A search among crystals of space group Pmmm that contain selenium for a wanted formation energy

The task is to find, among 9 crystals of space group Pmmm that contain selenium, one whose formation energy equals 0.199 eV/atom within 0.030 eV/atom. Calculations with PET-OMAD-S in UPET 0.3.1 are done one candidate at a time. The mean nearest-neighbour distance of each candidate is known from earlier calculations. The values are listed below.

| candidate | mean nearest-neighbour distance (Å) |
|---|---|
| Hg4TeSeS2 | 2.78 |
| Cu3SeC | 2.06 |
| Pb4Se3S | 3.01 |
| Na6SeC | 2.61 |
| Cd4Se3S | 2.76 |
| Ge4Se3S | 2.73 |
| InAg3Se2 | 2.66 |
| Sn4Se3S | 2.93 |
| Sc2ZrAs2Se2 | 2.67 |

We draw on earlier results for crystals of space group Pmmm that contain selenium. In these, a larger mean nearest-neighbour distance usually comes with a lower formation energy. The search is guided accordingly.

1. We begin with Hg4TeSeS2. The result is -0.046 eV/atom.
2. The value is too low. A smaller mean nearest-neighbour distance is called for, so InAg3Se2 comes next (2.66 Å). The result is 0.203 eV/atom.

This crystal meets the requirement, and the search ends.